### Screening crystals of space group Cm that contain sulfur for a target band gap

The question is which of 13 crystals of space group Cm that contain sulfur reaches a band gap of 0.79 eV, with a tolerance of 0.08 eV. Candidates are calculated individually with MS2 in VASP. The crystal structures were relaxed with r2SCAN before these calculations. For each candidate, the mean atomic mass is available in advance:

```
candidate    mean atomic mass (u)
Ge2As2Te4S                   93.1
Cd6TeS5                      80.2
Cu2HgSiSeS3                  66.4
Ag2SbPS6                     56.1
ZnCu2SnSe3S                  72.5
Zn2SeS                       60.4
MgZnS2                       38.5
Ge2Bi2Te4S                  122.9
Sc2Ge2Te4S                   86.4
Zn2Cd3Se2S3                  72.2
Cu2HgSiSe3S                  78.1
Cd6SeS5                      76.1
Tl3AsSe2S                   125.4
```

The candidates are crystals of space group Cm that contain sulfur. For such crystals of space group Cm that contain sulfur, earlier results link a higher mean atomic mass with a smaller band gap in most cases. The choice relies on this link. The first candidate is MgZnS2, with a band gap of 3.33 eV. The value exceeds the target, so the search moves to a higher mean atomic mass. Ge2As2Te4S, at 93.1 u, gives 0.00 eV. Fitting a straight line to the last two points gives a target mean atomic mass near 80.1 u. Cd6TeS5, with 80.2 u, is the nearest candidate left and gives 0.76 eV. The value falls inside the tolerance. This is the crystal the search was for.